This search determines the share of Si replaced by Ge that brings the lattice parameter a of SiO2 (P6_3/mmc) to 5.367 Å, within 0.020 Å. Calculations use SevenNet-l3i5 and are performed in SevenNet. Runs are available only at the following settings: 0, 25, 50, 75 and 100 %.

First run: setting 75 %, result 5.545 Å.

Since the value exceeds the target and a single point gives no slope, a run at 25 % follows. Result: 5.358 Å. This meets the target within the tolerance, which concludes the search.